Which of 10 crystals that contain oxygen has a longitudinal speed of sound of 5.91 km/s, within 0.08 km/s? We calculate the longitudinal speed of sound one candidate at a time with PBEsol in VASP.

The table lists the volume per atom for every candidate, taken from previous calculations.

```
candidate          volume per atom (Å³)
KLaHf2O6 (P4/mmm)                  13.6
Mg2HfTiO6 (R3)                     10.8
ZnAl4CdO8 (F-43m)                  10.0
LiNiO2 (P4/mmm)                     7.7
NbMnO4 (Cmmm)                      11.1
ZrCO4 (I4_1/amd)                    9.3
LaAsO4 (I4_1/a)                    13.2
CaZr2PbO6 (Amm2)                   13.8
Lu2ScAlO6 (R3)                     11.5
YAl2Cu3O6 (C2/m)                   11.5
```

Guided by earlier results for crystals that contain oxygen, in which the longitudinal speed of sound is mostly lower where the volume per atom is larger, the search proceeds accordingly.

The first candidate is Lu2ScAlO6, with a longitudinal speed of sound of 6.25 km/s.

The value is too high. Next comes LaAsO4, with a larger volume per atom of 13.2 Å³, giving 5.95 km/s.

This crystal meets the target of 5.91 km/s within the tolerance, so the search stops here.